The target is a surface energy of 1.832 J/m² within 0.070 J/m². Candidates are 11 films that contain molybdenum, calculated successively with PBE in VASP.

Previously calculated mean nearest-neighbour distances of the candidates are given below.

| candidate | crystal structure | film | mean nearest-neighbour distance (Å) |
|---|---|---|---|
| TaMoO4(001) | P2_1/c | 5.0 Å | 1.923 |
| W5Mo(010) | Cmmm | 6.7 Å | 2.695 |
| NbMoN2(11-20) | P6_3/mmc | 4.4 Å | 2.085 |
| MoSiGe(110) | I4mm | 4.6 Å | 2.530 |
| Mo2AsP(100) | Pmn2_1 | 8.3 Å | 2.421 |
| TiCo2MoSi2(100) | Pmn2_1 | 3.6 Å | 2.351 |
| CoNiMoSi6(100) | I4mm | 3.6 Å | 2.321 |
| Al2Mo(010) | Cmmm | 12.1 Å | 2.643 |
| W2Mo(010) | Fmmm | 11.3 Å | 2.693 |
| MoP(11-20) | WC type | 6.5 Å | 2.412 |
| W2MoSi6(001) | Immm | 4.8 Å | 2.557 |

Guided by earlier results, in which films that contain molybdenum with a larger mean nearest-neighbour distance mostly show a higher surface energy, the search proceeds accordingly.

1. The calculation begins with TaMoO4(001) and yields 1.231 J/m².
2. The value is too low. CoNiMoSi6(100), with a larger mean nearest-neighbour distance (2.321 Å), gives 1.417 J/m².
3. The result falls short of the target. Next is Mo2AsP(100), with a larger mean nearest-neighbour distance of 2.421 Å, which yields 1.737 J/m².
4. This is too low, so a crystal with a larger mean nearest-neighbour distance follows: MoSiGe(110) (2.530 Å), giving 1.810 J/m².

The search stops here: this is the crystal sought.